## Density of HfTi3Si2Ge2 (Pm) as a function of strain along [100] under uniaxial stress

This section describes a search for the strain along [100] under uniaxial stress that brings the density of HfTi3Si2Ge2 (Pm) to 6.763 g/cm³, within a tolerance of 0.006 g/cm³. All runs used PBE in VASP. Only the settings -3.6, -2.4, -1.2 and 0 % are accessible in these calculations.

At 0 %, the first calculation yields 6.722 g/cm³. At this point the value is too low. It is known that stretching a crystal usually lowers its density. Following this, we chose −1.2 %, which gives 6.764 g/cm³. This is within the tolerance of the target, and the search ends here.